# A crystal with a given band gap among crystals that contain oxygen

Which of 11 crystals that contain oxygen has a band gap of 1.414 eV, within 0.100 eV? The band gap is calculated with WC in SIESTA 5.4.2, one candidate at a time.

Table: formation energy for each candidate, taken from earlier calculations.

<table>
<tr><th>candidate</th><th>structure</th><th>formation energy (eV/atom)</th></tr>
<tr><td>SiGe2SnO8</td><td>P-1</td><td>-1.92</td></tr>
<tr><td>Sc2AlBiO6</td><td>R3</td><td>-2.95</td></tr>
<tr><td>Sr3SnO</td><td>Pm-3m</td><td>-1.75</td></tr>
<tr><td>BaCu2O2</td><td>I4_1/amd</td><td>-1.41</td></tr>
<tr><td>SiGeO4</td><td>I4_1md</td><td>-2.17</td></tr>
<tr><td>HfSnO4</td><td>Cmmm</td><td>-2.61</td></tr>
<tr><td>Ba2BiSbCl2O4</td><td>Amm2</td><td>-2.18</td></tr>
<tr><td>Mg3SeO2</td><td>P-3m1</td><td>-2.02</td></tr>
<tr><td>LiNb2HO6</td><td>R3</td><td>-2.33</td></tr>
<tr><td>NaWH3O</td><td>P-1</td><td>-0.53</td></tr>
<tr><td>ScAlO3</td><td>R-3c</td><td>-3.38</td></tr>
</table>

Earlier results hold a useful trend for crystals that contain oxygen. Their band gaps mostly fall as their formation energies rise, so a higher formation energy points to a smaller band gap, and this guides the choice.

We start with NaWH3O and obtain 0.000 eV. This is too low, so the next candidate has a lower formation energy: BaCu2O2, at -1.41 eV/atom. It gives 1.438 eV. This crystal is the one sought, and the search ends.